Searching crystals that contain lanthanum for a target band gap

I look among 10 crystals that contain lanthanum for one with a band gap of 3.23 eV within 0.10 eV, calculating each candidate in turn with PBEsol in VASP.

From earlier calculations, I already have the volume per atom for every candidate:

```
candidate              volume per atom (Å³)
La2Zn3Pd4Ge3 (P6/mmm)                  18.0
LaYSc2O6 (I-42m)                       12.6
La2AlGaO6 (P4/mmm)                     11.1
LaRuSi3 (I4mm)                         17.7
La2MgTiO6 (R-3)                        12.0
La2VCoS6 (P4/mmm)                      18.4
LiLaO2 (P6_3/mmc)                      17.5
La3Au (P6_3/mmc)                       28.2
LaOF (half-Heusler)                    15.4
LaGaAs (I-4m2)                         23.0
```

I chose candidates with this in mind: among crystals that contain lanthanum, earlier results show that the band gap is mostly smaller where the volume per atom is larger. Starting with La3Au, I obtain a band gap of 0.00 eV. Too low, so next comes La2VCoS6 with a smaller volume per atom of 18.4 Å³, giving 0.00 eV. The last result falls short, so I turn to La2AlGaO6, whose volume per atom of 11.1 Å³ is smaller. This gives 3.36 eV. A linear estimate gives a volume per atom of about 11.4 Å³. The nearest remaining candidate is La2MgTiO6 with 12.0 Å³, and its result is 3.25 eV. This crystal meets the target of 3.23 eV, which ends the search.